### Search over biaxial strain in the (001) plane for a wanted volume per atom of TiSnPb2O6 (I4mm)

The aim was to find the biaxial strain in the (001) plane at which the volume per atom of TiSnPb2O6 (I4mm) reached 15.06 Å³, within 0.01 Å³. Calculations with MACE-MPA-0 in MACE were used to answer this. Calculations could be carried out only at 0, +0.5, +1 and +1.5 %.

The first run, at +0.5 %, gave 14.98 Å³. The current value was too low, and stretching a crystal usually gives it more volume. Accordingly, +1 % was chosen as the next setting. Its run gave 15.03 Å³. Following a straight line through the last two points, the target was expected at about +1.30 %. The next run, at +1.5 %, gave 15.06 Å³. The tolerance was met at this point, and the search ended.